## Finding the biaxial strain in the (0001) plane that gives AlBN2 (P3m1) its desired minimum direct gap

Calculations with GLLB-SC, performed in GPAW 26.7.0, are used to locate the biaxial strain in the (0001) plane at which AlBN2 (P3m1) has a minimum direct gap of 6.517 eV, within 0.030 eV. All structures entered the calculations already relaxed, the relaxation having been done with PBE. Within this study, a crystal can be computed at -4.5, -3, -1.5 and 0 % only.

The first run, at −4.5 %, gives 6.178 eV. With the extreme setting of the first run giving too low a result, every remaining candidate lay on a single side of it. Of these, −3 % was tried next, and the calculation returned 6.510 eV. This meets the target within the tolerance, and two runs were needed in all.